# Finding the share of Se replaced by S that gives Ge2SnTe2Se (P3m1) a specified lattice parameter c

The task is to find the share of Se replaced by S at which the lattice parameter c of Ge2SnTe2Se (P3m1) reaches 10.9256 Å, within 0.0060 Å. This is answered by calculations with PBE in VASP. Only the settings 0, 25, 50, 75 and 100 % are available for the runs.

The first run, at 25 %, gives 10.9568 Å. As the value exceeds the target and one point gives no direction, a second calculation is carried out at 50 %. It yields 10.9280 Å. This is within the tolerance, and the search ends here.